# Search among crystals that contain bromine for a crystal with a given minimum direct gap

Using VASP with PBEsol, I determine which of 12 crystals that contain bromine has a minimum direct gap of 0.79 eV, to within 0.10 eV, by calculating one candidate after another. From earlier calculations I already have the formation energy for every candidate:

```json
[
  {"candidate": "Cs2BrF (P4/mbm)", "formation energy (eV/atom)": -2.23},
  {"candidate": "RbBr (P6_3/mmc)", "formation energy (eV/atom)": -1.81},
  {"candidate": "K2SeBr6 (Fm-3m)", "formation energy (eV/atom)": -1.06},
  {"candidate": "La2Br3F3 (P-6)", "formation energy (eV/atom)": -3.11},
  {"candidate": "Ca2PBr (P-6m2)", "formation energy (eV/atom)": -1.40},
  {"candidate": "CsRbAl2BrCl5 (Imm2)", "formation energy (eV/atom)": -1.52},
  {"candidate": "Cs5Br2Cl3 (Immm)", "formation energy (eV/atom)": -1.96},
  {"candidate": "Tl2Ge2I3Br3 (Cm)", "formation energy (eV/atom)": -0.66},
  {"candidate": "Ca3AsBr3 (Pm-3m)", "formation energy (eV/atom)": -1.89},
  {"candidate": "Ag3SBr (R3)", "formation energy (eV/atom)": -0.17},
  {"candidate": "Li6Br3N (Fm-3m)", "formation energy (eV/atom)": -1.14},
  {"candidate": "CsBr2Cl (P4/mmm)", "formation energy (eV/atom)": -1.14}
]
```

Earlier results for crystals that contain bromine show that those with a higher formation energy mostly have a smaller minimum direct gap. I use this to guide the choice of the next candidate.

I begin with K2SeBr6 and obtain a minimum direct gap of 1.91 eV. Since the result exceeds the target, I choose Ag3SBr, with a higher formation energy of -0.17 eV/atom. It yields 0.82 eV. That matches the target of 0.79 eV within the tolerance, and I stop after two runs.